**Finding the biaxial strain in the (0001) plane that gives Hg2SeS (P3m1) a desired volume per atom**

The question here is at which biaxial strain in the (0001) plane the volume per atom of Hg2SeS (P3m1) reaches 28.330 Å³, within 0.050 Å³. Calculations with SevenNet-0 in SevenNet are used to answer it. Calculations are available only at the following settings: -3, -2, -1 and 0 %.

The search opens with a run at 0 %, which gives 28.947 Å³. The value so far is too high. Since stretching a crystal usually gives it more volume, the next setting to try is -1 %, which gives 28.639 Å³. A linear estimate from the last two points puts the target near -2.0 %, so we run at -2 %, the closest setting, and obtain 28.331 Å³. The result lies within the tolerance of the target value, so no further runs are needed.

The table below lists every run described above, in the order in which it was carried out.

| strain (%) | volume per atom (Å³) |
|---|---|
| 0 | 28.947 |
| -1 | 28.639 |
| -2 | 28.331 |